Screening crystals of space group R3m that contain selenium for a target mean nearest-neighbour distance

The question is which of 13 crystals of space group R3m that contain selenium reaches a mean nearest-neighbour distance of 2.60 Å within 0.01 Å. Calculations with PBE+D3(BJ) in GPAW address one candidate at a time. Candidates, with mean atomic mass as already known:

```
candidate  mean atomic mass (u)
HgPbTeSe                  153.6
In2TeSeS                   93.7
HgCdSe2                   117.7
Sb2TeSe2                  105.8
TiTeSe                     84.8
Zn2SeS                     60.4
ZrTeSe                     99.3
AlGaTeSe2                  76.4
HfTeSe                    128.4
TaSeS                      97.3
InTlSe3                   111.2
NbTeSe                     99.8
BiAsTeSe2                 113.9
```

Among crystals of space group R3m that contain selenium, a higher mean atomic mass mostly goes with a larger mean nearest-neighbour distance, according to earlier results. The search uses this.

The first candidate is BiAsTeSe2, with a mean nearest-neighbour distance of 2.80 Å.

Too high. Next is TiTeSe, with the lower mean atomic mass of 84.8 u, giving 2.62 Å.

A straight line through the last two results puts the target at a mean atomic mass of about 81.6 u. Nearest among those left: AlGaTeSe2 (76.4 u), giving 2.60 Å.

AlGaTeSe2 meets the target of 2.60 Å with 2.60 Å, after three runs.